The task is to find, among 11 films that contain molybdenum, a crystal with a density of states near the Fermi level of 0.353 states/eV per atom, within 0.030 states/eV per atom. We calculate the density of states near the Fermi level for one candidate after another, with r2SCAN in VASP.

Earlier calculations provide the mean nearest-neighbour distance of every candidate, which we collect here.

| candidate | crystal structure | film | mean nearest-neighbour distance (Å) |
|---|---|---|---|
| TiMo(010) | Cmmm | 6.9 Å | 2.666 |
| MoAsP(010) | Cmc2_1 | 17.2 Å | 2.365 |
| Ba2MoO4(001) | I4/mmm | 20.2 Å | 2.236 |
| NbMo3(0001) | R-3m | 5.5 Å | 2.547 |
| Pt2Mo(001) | – | 12 Å, Pt at the surface | 2.718 |
| Mo2Si3Ge(010) | Amm2 | 6.8 Å | 2.555 |
| TaMoCN(11-20) | P-6m2 | 5.8 Å | 2.045 |
| TiMo3N2(010) | Imm2 | 4.2 Å | 2.081 |
| Nb2MoSi6(001) | C222 | 19.6 Å | 2.550 |
| Co2MoB4(001) | Immm | 12.4 Å | 1.926 |
| RuMoSi(110) | half-Heusler | 4.1 Å | 2.366 |

To choose among the candidates, we use a trend seen in earlier results for films that contain molybdenum: those with a larger mean nearest-neighbour distance mostly show a higher density of states near the Fermi level. For TiMo3N2(010), the first crystal we calculate, the density of states near the Fermi level is 0.634 states/eV per atom. Since the value is too high, the next candidate should have a smaller mean nearest-neighbour distance. We take Co2MoB4(001), with 1.926 Å, which gives 0.354 states/eV per atom. Since this falls within the tolerance, this crystal is the answer, found after two runs.